This record covers a search among 9 crystals of space group I4_1md for a transverse speed of sound of 1.5 km/s within 0.1 km/s. The transverse speed of sound of each candidate was calculated individually, using MACE-MPA-0 in MACE 0.3.16.

The table below gives the known mean atomic mass for every candidate.

| candidate | mean atomic mass (u) |
|---|---|
| HfGeO4 | 53 |
| IrWO4 | 73 |
| NbP | 62 |
| IrSnO4 | 62 |
| NbN | 53 |
| LaMgSi | 64 |
| HfVO4 | 49 |
| NbAs | 84 |
| Ba2Te3 | 131 |

The candidates were ordered using a trend found in earlier results for crystals of space group I4_1md: those with a higher mean atomic mass mostly had a lower transverse speed of sound.

The search started with LaMgSi, which gave 2.8 km/s.

Since the value exceeded the target, NbAs was chosen for its higher mean atomic mass of 84 u. The result was 3.5 km/s.

Against expectation from the mean atomic mass, the result for NbAs moved away from the target. The search was continued. To bring the value down, a higher mean atomic mass was needed. Ba2Te3, at 131 u, was calculated and returned 1.5 km/s.

This crystal satisfied the criterion, and the search was closed.